Calculations with PBE, carried out in the unnamed code, are used to find the pressure that brings the volume per atom of ZnIn2SnO6 (P-6m2) to 12.95 Å³, within 0.02 Å³. Runs exist for 0, 1.5, 3 and 4.5 GPa only.

A first calculation at 0 GPa returns 13.22 Å³.

So far the result is too high, and pressure lowers the volume per atom. The search therefore moves to 1.5 GPa, which gives 13.07 Å³.

On a straight line through the previous two results the target falls at about 2.7 GPa. Running at 3 GPa, the nearest setting, gives 12.94 Å³.

The search is complete after three runs, since the result lies within the tolerance.